For Re (hcp), we look for the biaxial strain in the (0001) plane at which the maximum zone-centre phonon frequency without LO shift equals 108.0 cm⁻¹ to within 0.6 cm⁻¹. Each run uses PBEsol in VASP 6.6.1. Only the settings -0.75, 0, +0.75 and +1.5 % can be computed, and the search is restricted to them.

The first run, at 0 %, gives 115.6 cm⁻¹.

Too high, but a single run does not tell us the direction. At -0.75 % the result is 120.0 cm⁻¹.

A straight line through the last two runs reaches the target at about +1.30 %. The nearest available setting is +1.5 %, which gives 108.2 cm⁻¹.

That meets the target of 108.0 cm⁻¹ within the tolerance. The search ends after three runs.